**Finding the pressure at which FeC5O5 (C2/c) reaches a given band gap**

The aim was to find the pressure at which the band gap of FeC5O5 (C2/c) reached 3.21 eV, within 0.01 eV. Calculations with rVV10 in the unnamed plane-wave code were used to answer this. The set of settings at which runs could be made was restricted to 0, 2, 4 and 6 GPa.

A first calculation was made at 2 GPa. The result was 3.26 eV. The value was above the target. Since one run gave no direction, a second run followed at 6 GPa, giving 3.17 eV. From the last two runs, a linear estimate placed the target near 4.2 GPa. The nearest available setting, 4 GPa, gave 3.21 eV. With 3.21 eV at 4 GPa, the target was met. In total, three runs were made.